## Selection of a crystal by shear modulus from crystals that contain tantalum

This search looked for a shear modulus of 90.22 GPa, within 5.00 GPa, among 14 crystals that contain tantalum. The shear modulus was computed candidate by candidate with PET-OMat-S in UPET 0.3.1.

Values of volume per atom for all candidates were available from earlier calculations and are tabulated below.

| candidate | structure | volume per atom (Å³) |
|---|---|---|
| Ta2NbN3 | P6_3/mmc | 10.99 |
| TaMo2Si6 | C222 | 13.90 |
| Ti2TaNbCo12 | I4/mmm | 11.74 |
| Ta2Nb2C3 | I4/mmm | 12.67 |
| Ti3Ta5C4 | P3m1 | 13.51 |
| Ta2Mo3 | R-3m | 16.66 |
| Zr2TaGe6 | C222 | 17.69 |
| Ta3NbP4 | C2 | 15.99 |
| TaNbCr2C2 | P3m1 | 11.99 |
| TaTlPt | half-Heusler | 21.05 |
| Ta5NbC3N3 | Imm2 | 11.88 |
| Ta2CrMoP4 | Pm | 15.02 |
| Ta8NbWC10 | P2/m | 11.17 |
| Ta8Pt | I4/mmm | 17.87 |

Among crystals that contain tantalum, a larger volume per atom had mostly gone with a lower shear modulus in earlier results. The search used this as a guide, within crystals that contain tantalum only.

The search began with TaNbCr2C2, which gave 98.90 GPa. Since the value exceeded the target, Ta2Nb2C3 was chosen for its larger volume per atom of 12.67 Å³. Its result was 144.44 GPa. Against expectation, Ta2Nb2C3 moved the result away from the target, showing that the volume per atom did not account for everything. The search continued. Since the value exceeded the target, Ta2Mo3 was chosen for its larger volume per atom of 16.66 Å³. Its result was 88.58 GPa. This was the crystal sought, and the search for 90.22 GPa ended after three runs.